For 14 crystals that contain carbon, HSE06+D3(BJ) calculations in the unnamed plane-wave code determine the mean nearest-neighbour distance one crystal at a time until one matches 1.189 Å within 0.010 Å.

Below, we list the mean atomic mass that is already known for each candidate.

```
candidate,mean atomic mass (u)
HgH4C3Br2N (P-1),37.7
AgCSN (P2_1/m),41.5
H10C15O2 (P-1),8.2
TeH4C9N2 (C2/m),16.7
C4S3N5 (P-1),17.9
H5C9SClO (P-1),11.6
TeH3C4 (P2_1/c),22.3
H2C6S2I2O (P-1),31.4
TeH2C6S2I2 (P-1),40.0
SeCO (R3m),35.7
ZnH10C10Br4N2 (P2_1/c),20.1
PH13C16O2 (P-1),8.4
HSeC2 (C2/c),26.0
ZnH6C2 (P2_1/c),10.6
```

Among crystals that contain carbon, a higher mean atomic mass mostly goes with a larger mean nearest-neighbour distance, according to earlier results. The search uses this to pick candidates.

1. H5C9SClO comes first and gives a mean nearest-neighbour distance of 1.262 Å.
2. That is too high, so the next candidate has a lower mean atomic mass: H10C15O2, at 8.2 u. It gives 1.145 Å.
3. To raise the value, the next candidate is ZnH6C2, with a higher mean atomic mass of 10.6 u. It gives 1.185 Å.

With this result inside the tolerance, the search is complete.